Target defect formation energy: a search among point defects in crystals that contain selenium

Which of these 11 point defects in crystals that contain selenium has a defect formation energy of 1.137 eV, to within 0.100 eV? We find out by calculating candidates one after another with PBEsol in VASP 6.6.1.

Earlier calculations give the following maximum shift of a host atom for each candidate.

| candidate | crystal structure | defect | max. shift of a host atom (Å) |
|---|---|---|---|
| Cd4Te2SeS | Pm | Te-on-S antisite, cell of 32 atoms | 0.233 |
| Mg2Zn2SeS3 | P3m1 | S vacancy (next to 1 Mg and 3 Zn), cell of 31 atoms | 0.945 |
| Rh3Pb2Se2 | R-3m | Se vacancy, cell of 27 atoms | 0.162 |
| BiSb3Se6 | – | Bi-on-Sb antisite (site 1 of 3), sheet, cell of 20 atoms | 0.085 |
| MgPb3Te2Se2 | R-3m | Pb vacancy (next to 6 Te), cell of 31 atoms | 0.286 |
| Cd3TeSeS | P3m1 | S vacancy, cell of 23 atoms | 0.973 |
| Pb2SeS | P4/nmm | S-on-Se antisite, cell of 32 atoms | 0.066 |
| Al3InHg2Se8 | C2 | Se vacancy (site 1 of 4), cell of 27 atoms | 1.488 |
| BiSbTe2Se | – | Se-on-Sb antisite (next to 1 Se and 5 Te), sheet, cell of 20 atoms | 0.771 |
| RbMg2AsSe | I-4m2 | As vacancy, −1% biaxial strain in the (001) plane, cell of 24 atoms | 0.832 |
| Te2Se7 | P1 | Se vacancy (site 5 of 7), cell of 35 atoms | 0.201 |

Earlier work on point defects in crystals that contain selenium gives a useful rule of thumb: larger maximum shift of a host atom, mostly higher defect formation energy. That is what steers the next pick. Starting with the Pb vacancy in MgPb3Te2Se2, we get a defect formation energy of 1.767 eV. Since the value is too high, we try the S-on-Se antisite in Pb2SeS, which has a smaller maximum shift of a host atom of 0.066 Å. Result: −0.030 eV. Linear estimate from the last two results: a maximum shift of a host atom of about 0.209 Å. Among the candidates left, the Se vacancy in Te2Se7 is closest (0.201 Å) and gives 1.044 eV. The search is done, since this crystal is the match. Total: three runs.